The target is an elastic constant C33 of 163 GPa, with a tolerance of 9 GPa. We compute candidates from 11 crystals of space group P4/nmm that contain copper one after the other, using PBEsol in VASP.

We take the formation energy of each candidate from earlier calculations and collect it in the table below.

| candidate | formation energy (eV/atom) |
|---|---|
| AlCu | -0.1409 |
| Cu2Sb | -0.0041 |
| ZrCuSn2 | -0.4005 |
| LaCuSb2 | -0.7581 |
| MgCuP | -0.4526 |
| ZrAl2Cu | -0.3390 |
| TiCuMo | -0.1646 |
| ZrCuPb2 | -0.0732 |
| CuW | 0.3500 |
| BaCuSF | -2.1147 |
| NaCuS | -0.6539 |

Among crystals of space group P4/nmm that contain copper, a higher formation energy mostly goes with a higher elastic constant C33, according to earlier results. We use this to pick the next candidate. For ZrCuSn2, the first candidate, we obtain an elastic constant C33 of 147 GPa. The result lies below the target. We move to a higher formation energy and choose ZrAl2Cu (-0.3390 eV/atom), which yields 162 GPa. The result lies within the tolerance. We take this crystal as the answer and end the search.